Searching crystals of two elements for a target minimum direct gap

We are looking among 10 crystals of two elements for one with a minimum direct gap of 3.2 eV, give or take 0.2 eV. Candidates are calculated one by one with BEEF-vdW in VASP.

For each candidate, the mean nearest-neighbour distance from earlier calculations is listed below.

```
candidate	mean nearest-neighbour distance (Å)
CO2 (Pnma)	1.17
InTe (I4/mcm)	3.08
SiO2 (I-42d)	1.63
LiO (P6_3/mmc)	1.81
TiO2 (rutile)	1.97
GaN (wurtzite)	1.97
GaO (I4/mmm)	2.04
SiSe2 (C222_1)	2.31
SnO2 (I-42d)	1.98
ZnTe (P6_422)	2.74
```

Earlier work on crystals of two elements gives a useful rule of thumb: larger mean nearest-neighbour distance, mostly smaller minimum direct gap. That is what steers the next pick. For the first candidate, GaO, the minimum direct gap is 1.2 eV. Since the value is too low, we try SiO2, which has a smaller mean nearest-neighbour distance of 1.63 Å. Result: 5.7 eV. Linear estimate from the last two results: a mean nearest-neighbour distance of about 1.86 Å. Among the candidates left, LiO is closest (1.81 Å) and gives 2.1 eV. Summary of where the search ended: after three runs, the results and the guiding rule point to a mean nearest-neighbour distance between 1.63 Å and 1.81 Å. None of the candidates we have not yet tried sits in that window. For reference, the nearest value we found was 2.1 eV, for LiO.